## Screening crystals of space group Cm by Debye temperature

Among 14 crystals of space group Cm, we look for a Debye temperature of 528.2 K, within 20.0 K. Calculations with PET-OMat-S in UPET test the candidates one after another. From earlier calculations, we already have the mean nearest-neighbour distance for each candidate:

```
candidate     mean nearest-neighbour distance (Å)
Si10GePb                                     2.40
In4AsP3                                      2.59
Al2Co4Si3Ge                                  2.32
Al6SbN5                                      1.96
Ga2In2Te5S                                   2.63
Al6Sb3As2P                                   2.50
Si3Ge2Sn                                     2.43
Al3In2Sb3As2                                 2.62
Ta2W3MoC6                                    2.21
Ge2BiSb3Te8                                  2.92
Zr3Hf2MoN6                                   2.24
B5P4N                                        1.82
NbBiSe4                                      2.64
Ta5Nb5Ge6                                    2.64
```

For crystals of space group Cm, earlier results help. When the mean nearest-neighbour distance is larger, the Debye temperature is mostly lower. The choice follows this trend.

First up: Ga2In2Te5S, with a Debye temperature of 160.8 K. Too low. We move to a smaller mean nearest-neighbour distance and pick Ta2W3MoC6 (2.21 Å). The result is 586.1 K. A straight line through the last two results puts the target at a mean nearest-neighbour distance of about 2.27 Å. Of those left, Zr3Hf2MoN6 comes nearest, at 2.24 Å. It gives 553.2 K. Above target, so the search turns to a larger mean nearest-neighbour distance. Al2Co4Si3Ge has 2.32 Å and gives 534.0 K. The result matches 528.2 K within the tolerance. The search among the crystals stops here.